Adjusting the biaxial strain in the (100) plane to set the strain normal to the plane of Sc2Se3 (Pnma)

At which biaxial strain in the (100) plane does the strain normal to the plane of Sc2Se3 (Pnma) reach 1.6 %, within 0.2 %? We answer this with a series of r2SCAN calculations in VASP. Runs were possible at -2, -1, +1 and +2 % and at no other settings, which limits the question to these points.

We begin at +2 %, which yields -1.5 %. The value so far was too low. Because a crystal that is stretched in a plane usually gets thinner across it, the next run used +1 %, which gave -0.8 %. From the last two runs, a linear estimate puts the target at roughly -2.4 %. At -2 %, the closest setting available, the result is 1.6 %. This lies within the tolerance, so the search ends here.